Finding the strain along [100] under uniaxial stress that gives PdPtSi (Amm2) a chosen volume per atom

At which strain along [100] under uniaxial stress does the volume per atom of PdPtSi (Amm2) reach 14.068 Å³, within 0.009 Å³? We answer this with PBEsol calculations in VASP 6.6.1. Our calculations admit no settings other than -1.5, 0, +1.5 and +3 %.

A first calculation at 0 % returns 14.088 Å³.

The value so far is too high. Since stretching a crystal usually gives it more volume, the next run moves to -1.5 %, which gives 14.043 Å³.

No available setting meets the target of 14.068 Å³. It lies between the results for the neighbouring settings -1.5 % and 0 %, but both miss the tolerance. The search reports 0 % as the closest, with 14.088 Å³, and a linear interpolation places the target at about -0.7 %.